The biaxial strain in the (11-20) plane at which ZnTe (wurtzite) reaches a target mean nearest-neighbour distance

We look for the biaxial strain in the (11-20) plane at which the mean nearest-neighbour distance of ZnTe (wurtzite) reaches 2.6576 Å within 0.0030 Å, and answer this with Stillinger-Weber calculations in LAMMPS. Only the settings -3, -1.5, 0, +1.5 and +3 % are open to calculation.

A first calculation at 0 % gives 2.6418 Å. So far the result is too low, and stretching a crystal usually moves its atoms apart. The search therefore continues with +1.5 % and obtains 2.6485 Å. The last two runs, joined by a straight line, point to about +3.5 %. At +3 %, the nearest available setting, the result is 2.6570 Å. The result of 2.6570 Å at +3 % satisfies the target, and we end the search after three runs.